Reaching a wanted Grüneisen parameter in MgF2 (rutile): a scan of the share of F replaced by H

For MgF2 (rutile), the share of F replaced by H is varied until the Grüneisen parameter reaches 0.57 within 0.03, with each run calculated by PBEsol in VASP 6.6.1. At settings other than 0, 37.5, 62.5, 75 and 100 %, no runs could be done.

The first run, at 62.5 %, gives 0.66. Too high so far, and with only one run the direction is not known. A second run at 75 % gives 0.57. The difference from the target is within the tolerance, and the search was complete after two runs.